**Which share of Cl replaced by Br brings Mg4AsCl5 (P-62m) to the set formation energy**

For Mg4AsCl5 (P-62m), the share of Cl replaced by Br is varied until the formation energy is −1.6844 eV/atom within 0.0100 eV/atom. Each run is an r2SCAN calculation in VASP 6.6.1. Possible settings: 0, 20, 60, 80 and 100 % only.

A first calculation at 80 % yields −1.4949 eV/atom. That is too high, and one run does not show which way to go, so a second run is made at 60 %. It gives −1.5448 eV/atom. The last two runs give a linear estimate of about 4 %. Nearest available: 0 %, with −1.6777 eV/atom. This is within the tolerance, so the search ends.